At what pressure does the density of InCu3 (P-3m1) reach 9.31 g/cm³, within 0.02 g/cm³? Calculations with LDA in VASP were used to find out. Calculations are available only at the following settings: 0, 2, 4 and 6 GPa.

A first calculation at 6 GPa yields 9.57 g/cm³. The value so far is too high. Since pressure raises the density, the next setting to try is 4 GPa, which gives 9.44 g/cm³. A straight-line estimate through the last two runs lands at about 2.0 GPa. Since 2 GPa is the nearest available setting, that was run next, giving 9.30 g/cm³. The search is finished: the result lies within the tolerance, reached in three runs.